**Screening bismuth-doped crystals by change in volume per atom**

We look for a change in volume per atom of 6.519 %, within 0.300 %, among 13 bismuth-doped crystals. One crystal is calculated at a time. The method is MACE-MPA-0, and the program is MACE.

Earlier calculations give the distance to the site's neighbours for every candidate. They are listed here.

| candidate | crystal structure | defect | mean distance to neighbours (Å) |
|---|---|---|---|
| HfTi2WO8 | Cmm2 | Bi-doped, cell of 24 atoms | 2.31 |
| Be4Te3Se | P-43m | Bi-doped, cell of 32 atoms | 2.47 |
| CdHg3Te2Se2 | Cmm2 | Bi-doped, cell of 32 atoms | 2.86 |
| GeO2 | P3_121 | Bi-doped, cell of 27 atoms | 2.16 |
| BaZrO3 | cubic perovskite | Bi-doped, cell of 40 atoms | 2.24 |
| Zr4Pt3RuSi4 | Pm | Bi-doped, cell of 24 atoms | 2.86 |
| Zn3Cd8HgSe10S2 | P1 | Bi-doped, cell of 24 atoms | 2.74 |
| IrRuO4 | P-42_1m | Bi-doped, cell of 24 atoms | 2.20 |
| LaYAl2O6 | R32 | Bi-doped, cell of 40 atoms | 2.36 |
| CdPtF6 | R-3 | Bi-doped, cell of 32 atoms | 2.23 |
| Ti3CrN4 | Pm-3m | Bi-doped, cell of 32 atoms | 2.31 |
| Nb2VCN2 | P-6m2 | Bi-doped, cell of 24 atoms | 2.34 |
| GaCuSe2 | I-42d | Bi-doped, cell of 32 atoms | 2.66 |

Among bismuth-doped crystals, a larger distance to the site's neighbours usually goes with a smaller change in volume per atom. The search uses this to pick the next candidate. For Bi-doped HfTi2WO8, the first candidate, the change in volume per atom is 7.385 %. This is too high. So a crystal with a larger distance to the site's neighbours is next: Bi-doped LaYAl2O6, with 2.36 Å. It gives 0.945 %. The last result is too low. A smaller distance to the site's neighbours should help, so Bi-doped Nb2VCN2 (2.34 Å) is calculated. It gives 6.405 %. The search is complete after three runs. This crystal meets the target.